### Search among crystals that contain oxygen for a given minimum direct gap

Target: a minimum direct gap of 4.6 eV, within 0.2 eV, among 13 crystals that contain oxygen. Each candidate is calculated separately with r2SCAN+D3(BJ) in GPAW. The calculations used structures previously relaxed with r2SCAN.

Candidates and their known mean atomic mass:

```json
[
  {"candidate": "K2CaC2O6", "structure": "R-3m", "mean atomic mass (u)": 22},
  {"candidate": "NaSbO3", "structure": "Pnma", "mean atomic mass (u)": 39},
  {"candidate": "SiGe3O8", "structure": "R-3", "mean atomic mass (u)": 31},
  {"candidate": "Ag2O", "structure": "Pn-3m", "mean atomic mass (u)": 77},
  {"candidate": "CsCdAs3O6", "structure": "R3", "mean atomic mass (u)": 51},
  {"candidate": "K2SrC2O6", "structure": "R-3m", "mean atomic mass (u)": 26},
  {"candidate": "Au2O", "structure": "Pn-3m", "mean atomic mass (u)": 137},
  {"candidate": "RbAgO", "structure": "I4/mmm", "mean atomic mass (u)": 70},
  {"candidate": "CsZnAs3O6", "structure": "R3", "mean atomic mass (u)": 47},
  {"candidate": "Mg2Zn3O5", "structure": "Imm2", "mean atomic mass (u)": 32},
  {"candidate": "SnO2", "structure": "I-42d", "mean atomic mass (u)": 50},
  {"candidate": "GeO2", "structure": "I-42d", "mean atomic mass (u)": 35},
  {"candidate": "Sr2AlBiO6", "structure": "Fm-3m", "mean atomic mass (u)": 51}
]
```

For crystals that contain oxygen, earlier results indicate that the minimum direct gap is mostly smaller when the mean atomic mass is higher. This is used to select candidates. First, SnO2 is calculated, giving 3.0 eV. This is too low, so a crystal with a lower mean atomic mass is next: K2CaC2O6, with a mean atomic mass of 22 u. It gives 5.1 eV. The straight line through the two latest results reaches the target near a mean atomic mass of 29 u. The nearest candidate left is SiGe3O8, at 31 u, which gives 2.4 eV. A straight line through the previous two results gives a mean atomic mass of about 24 u for the target. Next is K2SrC2O6 (26 u), the nearest remaining, with 4.5 eV. This meets the target within the tolerance, and the search among the crystals ends here.